# On the pressure required for a prescribed density of InBPN (P3m1)

The question addressed here is at which pressure the density of InBPN (P3m1) reaches 5.32 g/cm³, within 0.02 g/cm³. It is answered by PBEsol calculations in GPAW. The available runs are restricted to 0, 4, 8 and 12 GPa, and no intermediate settings can be computed.

The first run, at 12 GPa, gives 5.58 g/cm³. The current value is too high. It is known that pressure raises the density. The search therefore moves to 4 GPa, which yields 5.33 g/cm³. With this result inside the tolerance, the search ends.